We look for the biaxial strain in the (100) plane that brings the volume per atom of Zr2Ti2NbN5 (Immm) to 11.3 Å³ (tolerance 0.1 Å³), using r2SCAN in GPAW. Runs are possible only at -1.5, 0, +1.5 and +3 %.

The first try uses −1.5 % and yields 10.6 Å³. Because stretching a crystal usually gives it more volume, a value that is too low calls for a step toward +1.5 %. That run yields 11.0 Å³. A straight line through the last two runs reaches the target near +3.8 %. The nearest available setting is +3 %, which gives 11.3 Å³. The value falls within the tolerance. No further run is needed.